# Finding the share of Sn replaced by Pb that gives BaSnS2 (P2_1/c) a chosen mean nearest-neighbour distance

We seek the share of Sn replaced by Pb at which BaSnS2 (P2_1/c) has a mean nearest-neighbour distance of 2.8174 Å, to within 0.0070 Å, and determine it with PET-OMat-S calculations in UPET 0.3.1. Calculations are available only at the following settings: 0, 25, 50, 75 and 100 %.

At 0 %, the starting point, the result is 2.7579 Å. Because the opening run used a setting at the end of the range and fell short, every remaining candidate lies on a single side of it. We take 25 % next and obtain 2.7779 Å. By a linear estimate from the two latest runs the target lies at about 74 %, so the next run is made at 75 %, the nearest setting available. It gives 2.8408 Å. Drawing a straight line through the last two results, we expect the target at about 56 %. The closest setting we can use is 50 %. It gives 2.8041 Å. Neither 50 % nor 75 % gives a result within the tolerance, although the target of 2.8174 Å lies between them and they are neighbours among the available settings. Of the two, 50 % is closer, at 2.8041 Å. Drawing a straight line between the two results, one reaches the target at about 59 %.